Goal for Sb2TeSe2 (R-3m): find the strain along [0001] under uniaxial stress that gives a density of 6.10 g/cm³, to within 0.01 g/cm³. Runs are done in the unnamed code at the r2SCAN+D3(BJ) level. Calculations are limited to -2, -1, 0, +1 and +2 %.

Beginning with +1 %, the value comes out at 6.06 g/cm³.

Current value too low. As stretching a crystal usually lowers its density, -1 % is the setting to try now. It gives 6.14 g/cm³.

The last two runs, joined by a straight line, put the target near 0.0 %. Next is 0 %, the nearest available, with 6.10 g/cm³.

Target reached, and the search ends after three runs.